A search among crystals that contain gallium for a wanted band gap

There are 8 crystals that contain gallium to choose from. The aim is a band gap of 1.7 eV, within 0.1 eV. Candidates are calculated one after the other with HSE06 in VASP. A prior relaxation with r2SCAN provided the crystal structures.

For every candidate, the mean atomic mass is already known. The table lists it.

```json
[
  {"candidate": "GaIn5Sb3As3", "structure": "Cm", "mean atomic mass (u)": 103},
  {"candidate": "Sc3Al3Ga2P8", "structure": "Cmm2", "mean atomic mass (u)": 38},
  {"candidate": "Al3Ga3Sb5As", "structure": "P3m1", "mean atomic mass (u)": 81},
  {"candidate": "Al2GaAg3O6", "structure": "C2/m", "mean atomic mass (u)": 45},
  {"candidate": "AlGa2SbN2", "structure": "P3m1", "mean atomic mass (u)": 53},
  {"candidate": "GaFe3", "structure": "Cu3Au type", "mean atomic mass (u)": 59},
  {"candidate": "Ga3In4BSb8", "structure": "P3m1", "mean atomic mass (u)": 103},
  {"candidate": "AlGa4P5", "structure": "R3m", "mean atomic mass (u)": 46}
]
```

Earlier results for crystals that contain gallium show a pattern. Those with a higher mean atomic mass mostly have a smaller band gap. This guides the choice of candidates.

The first candidate is GaIn5Sb3As3. Its band gap comes out as 0.0 eV. The value is too low. A lower mean atomic mass is called for, so GaFe3 comes next (59 u). The result is 0.0 eV. The result lies below the target. We therefore turn to a crystal with a lower mean atomic mass: Sc3Al3Ga2P8, at 38 u. Its value is 1.7 eV. The search is complete after three runs. This is the crystal sought.